### Control of the strain normal to the plane of Ga3InN4 (Cm) by biaxial strain in the (100) plane

We sought the biaxial strain in the (100) plane at which the strain normal to the plane of Ga3InN4 (Cm) reaches 1.962 %, within 0.200 %, using PET-OMAD-S+D3(BJ) calculations in UPET 0.3.1. Only the settings -3, -1.5, +1.5 and +3 % can be computed.

We started at −1.5 % and obtained 0.916 %. So far the result is too low. It is known that a crystal that is stretched in a plane usually gets thinner across it. The search therefore moves to −3 %. There the value is 1.845 %. This lies within the tolerance of the target value. No further runs are needed.